Given 13 crystals of space group P-3m1, we look for one whose band gap equals 1.63 eV within 0.20 eV, calculating candidates one by one with r2SCAN+D3(BJ)-ATM in the unnamed code. Earlier calculations give the following values of formation energy for the candidates.

| candidate | formation energy (eV/atom) |
|---|---|
| Y2O3 | −3.876 |
| Hf2CN4 | −1.339 |
| SrCa2As2 | −1.419 |
| Bi3Te2Se | −0.252 |
| AlGaCu2O4 | −1.904 |
| Zr3Mo3C2N4 | −0.524 |
| Hf3Mo3C2N4 | −0.576 |
| LaYO3 | −3.766 |
| V2Pd3S8 | −0.737 |
| Bi3Te2O | −0.308 |
| Nb3Mo3C2N4 | −0.516 |
| CuPd3Sn4 | −0.390 |
| La2YAl3O9 | −3.627 |

Earlier results for crystals of space group P-3m1 show that those with a higher formation energy mostly have a smaller band gap. This guides the choice of the next candidate.

Start with Zr3Mo3C2N4. The result is 0.00 eV. The result is below target, so a lower formation energy is called for. AlGaCu2O4 has −1.904 eV/atom and comes out at 1.75 eV. The condition is satisfied, and the search is complete after two runs.